Task: find which of 9 sheets that contain bismuth has an ionisation energy of 7.13 eV, within 0.06 eV. The ionisation energy is calculated for one candidate at a time with WC in SIESTA 5.4.2.

For each candidate, the band gap from earlier calculations is as follows.

```
candidate  band gap (eV)
BiSb5S9              0.7
GeBiSbTe4            0.9
BiSbI6               2.3
BiSbBr6              2.6
GeBiSbS4             0.8
BiCl3                3.3
BiSbCl6              2.9
Bi2Se3               0.9
PbBi2Te4             1.1
```

In earlier results for sheets that contain bismuth, band gaps and ionisation energies mostly moved in the same direction: a larger band gap, a higher ionisation energy. This trend guides the selection here.

The search begins with BiCl3, for which the result is 7.85 eV. The value exceeds the target. Next is BiSbI6, which has a smaller band gap (2.3 eV). Result: 6.07 eV. By a linear estimate the target corresponds to a band gap of about 2.9 eV. The nearest remaining candidate, BiSbCl6 (2.9 eV), gives 7.10 eV. The search ends here with this crystal. Total: three runs.